**Searching among films that contain zinc for a given ionisation energy**

The question is which of 11 films that contain zinc has an ionisation energy of 6.456 eV to within 0.100 eV. The ionisation energy is obtained candidate by candidate from HSE06@PBE calculations in GPAW. The calculations use crystal structures that had already been relaxed with another method, PBEsol.

The following table gives the band gap of every candidate, as found in earlier calculations.

```
candidate       crystal structure                   film  band gap (eV)
ZnCl2(110)                  I-42d                  9.7 Å           5.29
ZnWO4(001)                   P2/c                  9.9 Å           4.76
Zn2CdTe3(100)               I-4m2                 11.0 Å           2.30
ZnCdTeS(110)                    –  9 Å, S at the surface           1.80
ZnP2(001)                P4_12_12                 13.8 Å           2.19
ZnSnO3(001)                  C2/m                  5.9 Å           3.55
Zn3CdO4(11-20)               P3m1                  4.9 Å           2.88
ZnCd2Te3(110)              Cmc2_1                  8.8 Å           2.50
ZnSiCS(11-20)                 R3m                  9.9 Å           1.94
MgZnCdO3(010)                  Cm                  6.6 Å           3.02
ZnCdTe2(11-20)                R3m                  4.4 Å           2.91
```

Among films that contain zinc, a larger band gap has mostly gone together with a higher ionisation energy in earlier results. This trend, which we apply only within films that contain zinc, guides our choice. Beginning with ZnCdTe2(11-20), we find an ionisation energy of 5.842 eV. As this falls short, the next choice is ZnSnO3(001), whose band gap of 3.55 eV is larger, and its result is 8.969 eV. A straight line through the last two results puts the target at a band gap of about 3.04 eV. Of the candidates left, MgZnCdO3(010) comes nearest with 3.02 eV, and it gives 7.086 eV. After three runs, the search stops without finding the crystal it was meant to find. The rule behind the search and the values obtained so far place the wanted band gap between 2.91 eV and 3.02 eV, but no remaining candidate has a band gap in that range. Of the crystals computed, ZnCdTe2(11-20) came closest, with 5.842 eV.